The question is which of 12 crystals of four elements reaches a density of 4.63 g/cm³ within 0.20 g/cm³. Calculations with PBE in VASP 6.6.1 address one candidate at a time. Known mean atomic mass for all candidates:

```
candidate,mean atomic mass (u)
Ni2Pt2MoSi4 (P3m1),79.5
Mn2ZnFeC (P4/mmm),48.6
Al4GaInN6 (P3m1),31.4
YSc2AlN4 (Cm),32.7
ZrSn2Pb3O9 (P-3m1),72.9
YNi2B2C (I4/mmm),40.0
ZrHfWN3 (Imm2),82.6
Ti2NbWO8 (Imm2),41.7
Na2Li2TeSe3 (P3m1),53.0
MgV2SnO8 (Amm2),31.1
Mg4As2BrCl (P2/m),45.3
HgSiBiAs (R3m),128.1
```

Earlier results for crystals of four elements show that those with a higher mean atomic mass mostly have a higher density. This guides the choice of candidates.

The search begins with Mn2ZnFeC, which gives 7.14 g/cm³.

Too high. Next is MgV2SnO8, with the lower mean atomic mass of 31.1 u, giving 4.13 g/cm³.

A straight line through the last two results puts the target at a mean atomic mass of about 34.0 u. Nearest among those left: YSc2AlN4 (32.7 u), giving 4.63 g/cm³.

This is the crystal that was sought. The search ends.